Task: find the pressure at which the band gap of TiSO5 (Pnma) reaches 2.183 eV, within 0.004 eV. Calculations with optB88-vdW in CP2K 2026.2 answer this. All crystals were relaxed with PBEsol first. At 0, 1.5, 3, 4.5 and 6 GPa a run is possible, and at no other setting.

At 0 GPa, the first result is 2.158 eV. Already at an end of the range, the first run gave a value that is too low. That leaves settings on one side only. Next is 3 GPa, which gives 2.202 eV. The last two results, joined by a straight line, point to about 1.7 GPa. At 1.5 GPa, the closest setting, the value is 2.181 eV. Here the search ends, since the result is within the tolerance.